For Y2ScInN4 (R3m), the minimum direct gap should come to 1.53 eV, within 0.02 eV. Calculations with PBE in VASP 6.6.1 determine the biaxial strain in the (0001) plane needed. Calculations are available only at the following settings: -3.6, -2.4, -1.2 and 0 %.

At -2.4 %, the result is 1.32 eV.

Since the result is too low and one run cannot tell the direction, a second run follows at -3.6 %. It gives 1.20 eV.

A straight line through the last two runs reaches the target at about -0.3 %. The nearest available setting is 0 %, which gives 1.53 eV.

The search is complete, since the result now meets the target of 1.53 eV within the tolerance. It used three runs.